**Screening of crystals of space group C2/m for a target effective hole mass**

Calculations with PBE+D3(BJ) in GPAW 26.7.0 are used to find, among 12 crystals of space group C2/m, one with an effective hole mass of 0.97 mₑ within 0.07 mₑ. Each calculation treats a single candidate. Values of the band gap are available for every candidate from prior calculations. They are given in the table.

| candidate | band gap (eV) |
|---|---|
| Ga3Te2Se | 0.78 |
| Ti3Br4Cl2F6 | 0.71 |
| AlCuI4 | 0.43 |
| BiSe2 | 0.58 |
| Hf2TiS6 | 0.30 |
| ZrSn3Se2S6 | 0.34 |
| ZrPtS4 | 0.40 |
| NbS2Cl2 | 1.32 |
| VCl2 | 1.33 |
| YCl3 | 4.49 |
| LiAsBr4 | 1.93 |
| PtSn3S8 | 0.95 |

Among crystals of space group C2/m, a larger band gap has mostly gone with a larger effective hole mass in earlier results, and the choice is made accordingly.

The first candidate is ZrSn3Se2S6, whose effective hole mass comes out as 0.38 mₑ. Since the value is too low, the search moves to a larger band gap and takes NbS2Cl2 (1.32 eV), which yields 2.12 mₑ. By a linear estimate, the target corresponds to a band gap of about 0.67 eV. The candidate nearest to this, Ti3Br4Cl2F6 at 0.71 eV, yields 1.51 mₑ. Being above the target, the result points to a crystal with a smaller band gap. For AlCuI4, with 0.43 eV, the calculation gives 0.95 mₑ. The crystal thus meets the target of 0.97 mₑ, and no further candidate is examined.